The task is to find, among 10 crystals of space group P4/mmm, a crystal with a density of states near the Fermi level of 1.00 states/eV per atom, give or take 0.03 states/eV per atom. Calculations with rVV10, carried out in VASP 6.6.1, are made for one candidate after another. It should be kept in mind that the geometries come from a prior relaxation with PBEsol.

The mean atomic mass is already known for every candidate, and the table below lists it.

| candidate | mean atomic mass (u) |
|---|---|
| MgAuPd6 | 107.47 |
| CdAuPd6 | 118.49 |
| CoNiSi4 | 38.33 |
| MnAl2Ir | 75.28 |
| AlAuPd6 | 107.81 |
| FeNi | 57.27 |
| ZrHfTi2N4 | 52.68 |
| Sr2AlFeO6 | 35.41 |
| Sr2TiFeO6 | 37.49 |
| TiCu2Au | 92.98 |

The choice of candidates is guided by what earlier results show for crystals of space group P4/mmm, namely that those with a higher mean atomic mass mostly have a higher density of states near the Fermi level.

We start with CoNiSi4, for which the calculation gives 0.19 states/eV per atom.

Being below the target, the result points toward a higher mean atomic mass, so we calculate CdAuPd6 (118.49 u) and find 1.02 states/eV per atom.

This is within the tolerance around the target of 1.00 states/eV per atom, so the crystal sought has been found.